To find the biaxial strain in the (0001) plane at which GeBi2Sb2Te7 (P-3m1) has a band gap of 0.26 eV (within 0.01 eV), calculations were run with rev-vdW-DF2 using VASP. Within this data set, results can only be looked up at -1, -0.5, 0, +0.5 and +1 %.

The first setting tried is 0 %, and the result is 0.24 eV. That is too low, but one result alone does not tell which way to move. So the next run is at −1 %, which gives 0.29 eV. A straight line through the last two runs reaches the target at about −0.40 %. The nearest available setting is −0.5 %, which gives 0.26 eV. That lies close enough to the target of 0.26 eV, so no further runs are needed.